Which biaxial strain in the (111) plane brings the volume per atom of Cs4SeS4 (P-43m) to 37.75 Å³ within 0.09 Å³? PBEsol runs in Quantum ESPRESSO 7.5 decide it. Settings other than 0, +1.5, +3 and +4.5 % cannot be run.

Beginning at 0 %: 36.56 Å³. Value too low. Because stretching a crystal usually gives it more volume, the search moves to +3 %. Result: 37.71 Å³. That meets the target of 37.75 Å³ within tolerance after two runs. Search complete.